# Matching a target maximum gap near the Fermi level within point defects in crystals that contain aluminium

A crystal is sought among 12 point defects in crystals that contain aluminium whose maximum gap near the Fermi level lies within 0.10 eV of 1.27 eV. The candidates are calculated in turn with PBEsol, run in VASP 6.6.1.

The table below gives the distance to the site's neighbours of every candidate, taken from earlier calculations.

| candidate | crystal structure | defect | mean distance to neighbours (Å) |
|---|---|---|---|
| ScZnAlO4 | R3m | Si-doped, cell of 28 atoms | 1.76 |
| Sc2Al3InN6 | P31m | C-doped, cell of 36 atoms | 2.08 |
| Al2GaN3 | Cmc2_1 | Si-doped, cell of 24 atoms | 1.78 |
| Al3InSb4 | P-43m | Sn-doped, cell of 32 atoms | 2.67 |
| Al2TeSe | – | As-doped, sheet, cell of 36 atoms | 2.45 |
| AlGa3Sb4 | Pmm2 | Te-doped, cell of 32 atoms | 2.75 |
| Al3Ga2P5 | Imm2 | Si-doped, cell of 30 atoms | 2.28 |
| AlSb | zinc blende | Sn-doped, cell of 32 atoms | 2.64 |
| AlBN2 | P3m1 | 25% C, −1% biaxial strain in the (0001) plane | 1.81 |
| AlBiO3 | R3c | 25% Hf | 2.13 |
| Al2SbAs | P-4m2 | 12.5% Sn | 2.61 |
| AlIn2N3 | P-3m1 | 6.25% Sn | 2.26 |

For point defects in crystals that contain aluminium, earlier results suggest that a larger distance to the site's neighbours usually comes with a smaller maximum gap near the Fermi level, so the choice follows that trend.

The calculation for Al2SbAs with 12.5% Sn, the first candidate, gives a maximum gap near the Fermi level of 0.39 eV.

A candidate with a smaller distance to the site's neighbours should bring the value up. The next one is Si-doped Al3Ga2P5, whose distance to the site's neighbours is 2.28 Å, and it gives 1.34 eV.

This matches the target of 1.27 eV within the tolerance. The crystal sought has been found.